A search is made among 13 crystals of the Cu3Au type for an elastic constant C11 of 115.53 GPa, within 7.00 GPa. One candidate at a time is calculated, with EAM in LAMMPS.

The candidates and their volume per atom, taken from earlier calculations:

```
candidate  volume per atom (Å³)
Ti3Ag                     17.99
Al3Ag                     16.70
FeAg3                     16.00
TiAg3                     17.30
CoAu3                     15.49
Fe3Au                     12.93
CoCu3                     11.64
MgAg3                     18.17
Co3Pd                     12.27
CoAg3                     15.63
Fe3Pt                     11.93
TaCo3                     12.33
AgPt3                     15.06
```

Previous results for crystals of the Cu3Au type indicate that a larger volume per atom mostly comes with a lower elastic constant C11. Candidates were chosen with this in mind.

A first calculation, for CoAu3, gives 212.38 GPa. The value lies above the target. A larger volume per atom is therefore sought, and MgAg3, at 18.17 Å³, gives 96.67 GPa. A linear estimate from the last two results places the target near a volume per atom of 17.73 Å³. The closest remaining candidate, Ti3Ag at 17.99 Å³, gives 120.10 GPa. The crystal sought has been found.